To find which of 12 arsenic-doped crystals that contain carbon reaches a substitution energy of -1.68 eV (within 0.10 eV), I calculated candidates one after the other using PET-OMat-S in UPET. From calculations done before, the distance to the site's neighbours of each candidate is as follows:

| candidate | crystal structure | defect | mean distance to neighbours (Å) |
|---|---|---|---|
| Si3Ge2Sn2C3 | P3m1 | As-doped, cell of 30 atoms | 2.07 |
| Ti3C2F | P-4m2 | As-doped, cell of 24 atoms | 2.46 |
| Si3GeC4 | P3m1 | As-doped, cell of 32 atoms | 2.20 |
| WSiC2 | P3m1 | As-doped, −0.5% biaxial strain in the (0001) plane, cell of 32 atoms | 2.24 |
| TiSiC2 | Cm | As-doped, cell of 40 atoms | 2.32 |
| Si4GeC | P3m1 | As-doped, −2% biaxial strain in the (0001) plane, cell of 24 atoms | 2.35 |
| GeSiC2 | P-4m2 | As-doped, cell of 32 atoms | 2.23 |
| Si7C | Amm2 | As-doped, cell of 32 atoms | 2.50 |
| CsAgC2 | P4_2/mmc | As-doped, cell of 32 atoms | 1.73 |
| Al2CS | R3m | As-doped, −2% biaxial strain in the (0001) plane, cell of 28 atoms | 2.36 |
| Al4C3 | R-3m | As-doped, cell of 63 atoms | 1.87 |
| Si4PbC5 | P3m1 | As-doped, cell of 30 atoms | 2.28 |

Earlier results for arsenic-doped crystals that contain carbon show that those with a larger distance to the site's neighbours mostly have a lower substitution energy, so I used that to guide the choice.

First up was As-doped GeSiC2, with a result of 2.56 eV. Since the result was too high, I moved to a crystal with a larger distance to the site's neighbours, As-doped Si7C (2.50 Å), and got -1.75 eV. This one fits, and the search ended after two runs.